The aim of this experiment is to find the pressure at which Al2Pt (antifluorite) has a volume per atom of 16.70 Å³, with a tolerance of 0.03 Å³. The runs use EAM in LAMMPS 22 Jul 2025. Calculations are available only at the following settings: 0, 1.5, 3 and 4.5 GPa.

A first calculation at 4.5 GPa returns 16.34 Å³. So far the result is too low. It is known that pressure lowers the volume per atom. The search therefore continues with 3 GPa, and the calculation returns 16.51 Å³. A linear estimate from the last two points puts the target near 1.3 GPa, so the run is made at 1.5 GPa, the closest setting available, and gives 16.69 Å³. The deviation from the target is now within the tolerance. The search therefore ends after three runs.